### The pressure at which CdTe (wurtzite) attains a chosen mean nearest-neighbour distance

We ask at which pressure the mean nearest-neighbour distance of CdTe (wurtzite) reaches 2.727 Å, within 0.005 Å, and answer this with PBEsol calculations in VASP. Runs are available at 0, 1.5, 3, 4.5 and 6 GPa and at no other settings.

A first run at 0 GPa returns 2.811 Å. The value so far is too high. Since pressure usually brings the atoms closer together, the next run moved to 1.5 GPa, which gave 2.780 Å.

The linear estimate based on the last two runs is about 4.1 GPa. Running at 4.5 GPa, the nearest setting on offer, gives 2.730 Å. That result lies within the tolerance, and no further runs were needed. The search took three runs in total.